Target mean nearest-neighbour distance for Y2Sc3N5 (R-3m): a search over biaxial strain in the (0001) plane

At which biaxial strain in the (0001) plane does the mean nearest-neighbour distance of Y2Sc3N5 (R-3m) reach 2.2916 Å, within 0.0009 Å? I answer this with LDA calculations in VASP 6.6.1. The settings I can compute are limited to -0.5, 0, +0.5 and +1 %.

Run one, at 0 %: 2.2791 Å. My current result is too low, and stretching a crystal usually moves its atoms apart. I therefore chose +1 % and obtained 2.2912 Å. This meets the target within the tolerance, which ends the search after two runs.